### Adjusting pressure to reach a target volume per atom in Bi2O3 (P-3m1)

Calculations at the PBE level in VASP are used here to find at which pressure the volume per atom of Bi2O3 (P-3m1) equals 15.60 Å³, within 0.03 Å³. The available settings are 0, 1.5, 3 and 4.5 GPa, and runs at settings in between are not possible.

At 0 GPa, the first result is 15.80 Å³. At present the value is too high. Physics tells us that pressure lowers the volume per atom, so 3 GPa comes next. Its result is 15.41 Å³.

From the last two runs, a straight line puts the target at about 1.5 GPa. Closest to that is 1.5 GPa, with a result of 15.60 Å³. With this result inside the tolerance, no further runs are needed.